Among 12 crystals that contain magnesium, I looked for one with a band gap of 2.49 eV to within 0.10 eV. The calculations were done with DD-r2SCANH in VASP 6.6.1, one candidate at a time. The crystal structures were relaxed beforehand with a different method, HSE06. We already know the mean atomic mass of all the candidates. They are listed here:

| candidate | structure | mean atomic mass (u) |
|---|---|---|
| Mg3Hg2Se5 | I-4m2 | 87 |
| Mg3AsN | Pm-3m | 32 |
| MgCdS2 | P3m1 | 50 |
| MgCdSe2 | Cm | 74 |
| MgCdSe2 | P-4m2 | 74 |
| MgZnS2 | P3m1 | 38 |
| MgCd3Se4 | P-43m | 85 |
| MgCd2HgSe4 | I-42m | 96 |
| Mg3PN | Pm-3m | 24 |
| Mg3CdSe4 | P-43m | 63 |
| Mg2GeO4 | I-42d | 26 |
| MgMnCu4Si2S8 | Pm | 40 |

In earlier results for crystals that contain magnesium, the ones with a higher mean atomic mass were mostly the ones whose band gap was smaller, and that guided the order of the search.

Starting with Mg3PN, the result was 2.75 eV. That is too high, so the next candidate has a higher mean atomic mass: Mg2GeO4, with 26 u. It gave 7.03 eV. Here the rule of thumb failed: Mg2GeO4 moved the result away from the target. Other things besides the mean atomic mass play a part, and the search went on. Since the result is above the target, I moved to a higher mean atomic mass and took MgCd2HgSe4 (96 u), which gave 1.90 eV. A straight line through the last two results puts the target at a mean atomic mass of about 88 u. Of the candidates left, Mg3Hg2Se5 comes nearest, at 87 u, and it gave 1.60 eV. The result for Mg3Hg2Se5 did not follow the rule of thumb and moved away from the target. The mean atomic mass is clearly not the only thing that matters, so I kept going. Since the result is below the target, I moved to a lower mean atomic mass and took MgCdSe2 (Cm) (74 u), which gave 3.12 eV. The value is too high, so the next choice was MgCd3Se4, whose mean atomic mass is higher at 85 u. It came out at 2.47 eV. That matches the target of 2.49 eV within the tolerance, so this is the crystal I was looking for. It took six runs to find it.